To find the biaxial strain in the (11-20) plane at which Cd4Hg2Se5S (P3m1) has a volume per atom of 27.59 Å³ (within 0.03 Å³), I did a series of PET-OMAD-S runs with UPET. I should mention that I'm limited to -0.8, 0, +0.8 and +1.6 %, and runs at any other setting aren't possible.

I started at 0 %, which gave 27.78 Å³. Because stretching a crystal usually gives it more volume, a value that is too high tells you which side of the range to search. I therefore went to -0.8 % and got 27.60 Å³. That falls within the tolerance, so no further runs were needed.